Calculations with r2SCAN in VASP 6.6.1, done one candidate at a time, are used to find which of 12 crystals of space group Cm has a density of 10.297 g/cm³ within 0.200 g/cm³. The table lists the candidates with their known mean atomic masses.

```
candidate   mean atomic mass (u)
ZrSi2Ge2C                     51
Al3InBP5                      36
La3ScO6                       56
AlGa2SbAs2                    73
Mg2SiSnO6                     29
W3Si5Ge                       85
Si2Ge9Sn                      69
AlIn6As5N2                    80
ZrNb2MoN4                     54
ZrSnPb2S6                     82
GaIn3N4                       59
Ta3Nb2VN3                     91
```

Earlier results for crystals of space group Cm show that those with a higher mean atomic mass mostly have a higher density. This guides the choice among the candidates.

The search opens with ZrSi2Ge2C, whose density comes out as 4.691 g/cm³.

The value is below the target. A candidate with a higher mean atomic mass, Ta3Nb2VN3 at 91 u, gives 11.727 g/cm³.

Joining the two latest results by a straight line points to a mean atomic mass of roughly 83 u. ZrSnPb2S6, with 82 u, is nearest among those left and yields 4.882 g/cm³.

The last two points, taken on a straight line, suggest a mean atomic mass of about 89 u. The best remaining match is W3Si5Ge, with 85 u, and its result is 10.298 g/cm³.

This crystal matches the target of 10.297 g/cm³ and is the one that was looked for. The search ends after four runs.